At which pressure does the lattice parameter c of Sr2InCu3O7 (Pmmm) come to 11.32 Å, within 0.01 Å? Calculations with r2SCAN in the unnamed plane-wave code answer this. For this exercise, the available settings are limited to 0, 2, 4 and 8 GPa.

A first calculation at 2 GPa yields 11.24 Å. So far the result is too low, and it is known that pressure usually shortens the lattice parameters. The search therefore continues with 0 GPa and obtains 11.32 Å. That is close enough to 11.32 Å to lie within the tolerance, so the search stops after two runs.